Looking through crystals of three elements for the right mean nearest-neighbour distance

The question was which of 12 crystals of three elements has a mean nearest-neighbour distance of 2.6228 Å, within 0.0300 Å. I calculated the mean nearest-neighbour distance one candidate at a time with rev-vdW-DF2 in VASP. The table gives the mean atomic mass, known beforehand, for each candidate.

```
candidate,mean atomic mass (u)
Bi5SbS9 (Cm),97.0
VSn3Se8 (P-3m1),86.6
NiSbS3 (C2/m),55.3
BiSbS4 (P-1),76.5
MgTiSe3 (P4mm),61.8
WTeS (P-3m1),114.5
PbSeO3 (P2_1/m),66.8
ReW2S6 (Cm),82.9
MoBiF (P-6m2),108.0
ReTeS (R3m),115.3
Sb2TeSe (P3m1),112.5
GaCBr (P-3m1),53.9
```

Among crystals of three elements, a higher mean atomic mass has mostly gone with a larger mean nearest-neighbour distance in earlier results. That steered which candidate I picked next.

I started with ReW2S6, which gave 2.4107 Å.

Since the result was too low, I moved to a crystal with a higher mean atomic mass, Bi5SbS9 (97.0 u), and got 2.7637 Å.

A linear estimate from the last two results gives a mean atomic mass of about 91.4 u. The nearest candidate still left was VSn3Se8 (86.6 u), which gave 2.6237 Å.

That puts it within the tolerance, so I stopped the search with this crystal.